The task is to find the strain along [0001] under uniaxial stress at which the minimum direct gap of Al5In3N8 (P3m1) reaches 0.347 eV, within 0.020 eV. This is answered by calculations with PBE+D3 in SIESTA. The geometries used here come from a relaxation carried out beforehand with PBEsol. Runs are possible at 0, +1.5, +3 and +4.5 %, and at no intermediate or other setting.

Starting at 0 %, the calculation gives 0.561 eV. The first run, at the extreme setting, gave a value that was too high, which leaves only one direction open. The run at +1.5 % comes next and yields 0.460 eV.

A linear estimate from the last two results places the target at about +3.2 %. The closest setting available, +3 %, gives 0.342 eV. At +3 %, the value of 0.342 eV meets the target of 0.347 eV, and the search is complete after three runs.